How the biaxial strain in the (0001) plane sets the elastic constant C12 of InAgO2 (R-3m)

The aim here is to find the biaxial strain in the (0001) plane at which InAgO2 (R-3m) has an elastic constant C12 of 71.0 GPa, to within 0.4 GPa, using PBEsol in Quantum ESPRESSO. Runs can be carried out at -0.5, 0, +0.5 and +1 % but not in between or beyond these settings.

We start at -0.5 %, which gives 76.9 GPa. Next came +0.5 %, which gave 71.1 GPa. It was chosen because the first run, made at the outermost setting, had produced a value that was too high, leaving only the settings on one side. The result falls within the tolerance, which completes the search in two runs.